Strain normal to the plane of ReMo4 (C2/m) as a function of biaxial strain in the (001) plane

Which biaxial strain in the (001) plane brings the strain normal to the plane of ReMo4 (C2/m) to 0.9 %? We accept results within 0.1 %. Each run is done with VASP at the PBEsol level. The list of possible settings is fixed: -1, -0.5, +0.5 and +1 %. Runs at other settings are not possible.

Starting point: -0.5 %. This gives 0.5 %. So far the result is too low. From physics, a crystal that is stretched in a plane usually gets thinner across it. The next setting is chosen on the side this points to. -1 % gives 1.0 %. This value is close enough to the target of 0.9 %. The search took two runs.